Question: which of 13 crystals of space group P4/mcc has a density of 6.3 g/cm³, within 0.1 g/cm³? The density is calculated one candidate at a time with PBEsol in VASP 6.6.1. Candidates with their known mean atomic mass:

\begin{tabular}{lr}
\hline
candidate & mean atomic mass (u) \\
\hline
La2ScAlO6 & 44.6 \\
Sr2HfTiO6 & 49.8 \\
Sr2ZrHfO6 & 54.1 \\
ZrTiPb2O6 & 64.9 \\
Sr2TaGaO6 & 52.2 \\
Sr2HfSnO6 & 56.8 \\
Sr2NbRuO6 & 46.5 \\
Hf4AlGa & 135.1 \\
Sr2TaAlO6 & 47.9 \\
SbTe4 & 126.4 \\
Nb4NiSn & 91.5 \\
Ti4NiP & 46.9 \\
Sr2TiSnO6 & 43.8 \\
\hline
\end{tabular}

Among crystals of space group P4/mcc, a higher mean atomic mass has mostly gone with a higher density in earlier results. The search uses this to pick candidates. The first candidate is Sr2TiSnO6. Its density comes out as 5.8 g/cm³. Too low, so a crystal with a higher mean atomic mass is next: Sr2ZrHfO6 (mean atomic mass 54.1 u). It gives 6.6 g/cm³. From the last two results on a straight line, the target lies at about 50.2 u in mean atomic mass. The run on Sr2HfTiO6 (49.8 u) gives 6.5 g/cm³. To bring the value down, Sr2NbRuO6 is chosen for its lower mean atomic mass (46.5 u). Result: 6.2 g/cm³. That is within the tolerance around the target of 6.3 g/cm³, so this crystal is the answer. The search took four runs.